The aim here is to find the strain along [001] under uniaxial stress that gives SnO2 (rutile) an isotopically pure lattice thermal conductivity at 300 K of 45.03 W/(m K), within 0.10 W/(m K). I ran the calculations with PET-MAD-S 1.6 in UPET 0.3.1. The available settings are -1, -0.5, 0, +0.5 and +1 %. No runs are possible between or beyond these values.

The first run, at 0 %, gave 45.75 W/(m K). The value is too high, and one run alone does not show the direction. A second run at -0.5 % gave 46.44 W/(m K). The last two runs put the target at about +0.52 % on a straight line. At +0.5 %, the nearest available setting, I got 45.09 W/(m K). Since this lies within the tolerance, no further runs were needed. The search took three runs in total.

I collect all the runs from this section in the following table, in the order in which they were made.

```
strain (%)  lattice thermal conductivity at 300 K, single isotopes (W/(m K))
0                                                                      45.75
-0.5                                                                   46.44
0.5                                                                    45.09
```